The question is which share of In replaced by Ga brings the volume per atom of Sc2AlInN4 (P2/m) to 10.17 Å³, within 0.04 Å³. Calculations with r2SCAN in VASP answer it. The available settings are 0, 33.3, 66.7 and 100 %. No others can be run.

At 33.3 %, the first result is 10.74 Å³. That is too high. The direction is not yet clear, so a second run follows at 66.7 %. It gives 10.45 Å³. The linear estimate from the last two runs is about 99 %. The closest setting on offer is 100 %. The result is 10.15 Å³. The result lies within the tolerance. No further runs are needed.